## A search among crystals that contain hafnium for a given band gap

Among 12 crystals that contain hafnium, a crystal is sought whose band gap is 4.5 eV, to within 0.2 eV. For this purpose the band gap is calculated candidate by candidate with TPSS using VASP 6.6.1. For each candidate, the mean nearest-neighbour distance has already been calculated. The values are given below.

| candidate | structure | mean nearest-neighbour distance (Å) |
|---|---|---|
| HfMoN2 | P312 | 2.2281 |
| Zr3Hf2O10 | R-3m | 2.1944 |
| Zr2HfN3 | P-3m1 | 2.2690 |
| Hf2SeN2 | P-3m1 | 2.2841 |
| Hf3N4 | Fd-3m | 2.1151 |
| ZrHfCo4 | F-43m | 2.5429 |
| HfTaC2 | R-3m | 2.2662 |
| Zr3HfO8 | I-42m | 2.0832 |
| HfSiO4 | Imm2 | 1.7052 |
| Hf2TeN2 | P-3m1 | 2.3361 |
| Ba2HfTiO6 | Amm2 | 2.1466 |
| HfTiSiGe | Pm | 2.6272 |

For crystals that contain hafnium, a larger mean nearest-neighbour distance has mostly been found to go with a smaller band gap in earlier results, and the choice of the next candidate is guided accordingly.

1. The first candidate is Zr2HfN3, for which a band gap of 0.0 eV is obtained.
2. This result is too low, so a crystal with a smaller mean nearest-neighbour distance is taken next: HfSiO4, with a mean nearest-neighbour distance of 1.7052 Å. It gives 5.1 eV.
3. Since the value exceeds the target, a candidate with a larger mean nearest-neighbour distance is chosen, namely Zr3HfO8 (2.0832 Å). The calculation yields 4.2 eV.

The search closes without a crystal being identified. From the values computed so far and from the guiding rule, a mean nearest-neighbour distance between 1.7052 Å and 2.0832 Å is indicated for the sought crystal. No candidate that remains untried lies within this range. The nearest value, 4.2 eV, was found for Zr3HfO8.